At what biaxial strain in the (010) plane does the strain normal to the plane of TaNbAsP (Imm2) come to 2.869 %, within 0.300 %? Calculations with PBEsol in VASP answer this. The available settings are limited to -3, -1.5, +1.5 and +3 %.

We start at +3 % and get -2.709 %.

Our current value is too low, and a crystal that is stretched in a plane usually gets thinner across it. The search therefore moves to -1.5 %, which gives 1.481 %.

From a straight line through the previous two runs, the estimate is about -3.0 %. The next run is at -3 %, as near to it as we can get, giving 3.028 %.

This lies within the tolerance around the target of 2.869 %, and the search stops after three runs.